Using PBEsol in VASP, we looked for the biaxial strain in the (001) plane at which the density of YPt3 (Cu3Au type) comes to 16.42 g/cm³, allowing a deviation of 0.02 g/cm³. The available runs are restricted to -1, 0, +1 and +2 %, and intermediate settings were not computed.

A first calculation at 0 % yields 16.72 g/cm³. It is known that stretching a crystal usually lowers its density. As the value so far is too high, the search turned to +1 %, where the result was 16.57 g/cm³. By a linear estimate from the last two results the target lies near +2.0 %, so the next run was at +2 %, the closest available, giving 16.42 g/cm³. At +2 % we obtain 16.42 g/cm³, close enough to 16.42 g/cm³, and the search is complete after three runs.